One of 12 crystals of space group P6_3/mmc that contain magnesium is to be identified whose elastic constant C13 comes to 14.2 GPa, within 2.0 GPa. The candidates are calculated in turn with PET-OMAD-S in UPET.

For each candidate, the table below gives the mean nearest-neighbour distance obtained in previous calculations.

| candidate | mean nearest-neighbour distance (Å) |
|---|---|
| Mg3Pt2 | 2.65 |
| Mg2HgPt | 2.69 |
| LiMgSn | 2.92 |
| Mg2CdPt | 2.69 |
| MgGa2P2 | 2.46 |
| LiMg2Pt | 2.65 |
| Mg2Sn | 2.96 |
| MgAlAu2 | 2.69 |
| BaMg2 | 3.38 |
| MgTlCl3 | 2.67 |
| SrMg2 | 3.34 |
| Mg2Ag | 2.85 |

The selection relies on a trend found earlier for crystals of space group P6_3/mmc that contain magnesium: a larger mean nearest-neighbour distance mostly accompanies a lower elastic constant C13.

The first candidate is MgAlAu2, whose elastic constant C13 comes out as 68.8 GPa.

Being above the target, the result points to a crystal with a larger mean nearest-neighbour distance. For BaMg2, with 3.38 Å, the calculation gives 13.7 GPa.

Since this crystal matches the target of 14.2 GPa, the search concludes with it.